Which of 15 crystals of space group C2/c has a formation energy of -2.7399 eV/atom, within 0.1000 eV/atom? The formation energy is determined for one candidate at a time with VASP 6.6.1 using PBE. For each of the candidates, the volume per atom has already been calculated in earlier work, and these values are collected in the table below.

\begin{tabular}{lr}
\hline
candidate & volume per atom (Å³) \\
\hline
CdNiSi2O6 & 11.47 \\
Nb2O5 & 12.44 \\
RbBiO2 & 22.84 \\
YScAlN3 & 11.77 \\
NbCr2As12 & 19.10 \\
Mn2WP12 & 14.54 \\
TbNi8Si3 & 12.27 \\
HfTaMoC3 & 11.33 \\
Li2ZrO3 & 10.36 \\
MgH2SeO5 & 11.25 \\
Sr2CdNi2 & 23.90 \\
In2AuSn2 & 26.03 \\
KFeTe2 & 33.70 \\
Y2Co3Si5 & 14.83 \\
CaNiSi2O6 & 11.29 \\
\hline
\end{tabular}

Since earlier results for crystals of space group C2/c show that those with a larger volume per atom mostly have a higher formation energy, the volume per atom of each candidate offered a guide to where its formation energy would lie.

1. RbBiO2 is taken as the first candidate and yields -1.3611 eV/atom.
2. As the result exceeds the target, the search turns to a crystal with a smaller volume per atom, namely Nb2O5 (12.44 Å³), and obtains -2.6961 eV/atom.

As this result meets the target within the tolerance, this crystal is the one being looked for, and the search was complete after two runs.